The task is to find the pressure at which the density of ScZnAlC2 (P-4m2) reaches 4.304 g/cm³, to within 0.020 g/cm³. Calculations with PBEsol in VASP are used to answer it. Runs are limited to 0, 4, 8 and 12 GPa, and no intermediate settings are available.

A first calculation at 0 GPa yields 4.057 g/cm³. The result stands too low, and pressure raises the density. On that basis 8 GPa is chosen next and gives 4.295 g/cm³. The value falls within tolerance, which concludes the search after two runs.